We want the pressure at which the volume per atom of NbRuW2O8 (Cmmm) comes to 10.902 Å³, give or take 0.020 Å³, and we are finding it with PBE in SIESTA. We can carry out the calculations at 0, 3, 6, 9 and 12 GPa, and at no other settings.

At 0 GPa, the starting point, the result is 11.368 Å³.

So far the result is too high. Since pressure lowers the volume per atom, we moved to 3 GPa next, and that gave 11.241 Å³.

From the last two points, a straight line hits the target at roughly 11.0 GPa. The closest setting on offer is 12 GPa, with a result of 10.905 Å³.

This meets the target of 10.902 Å³ within the tolerance, and the search is finished.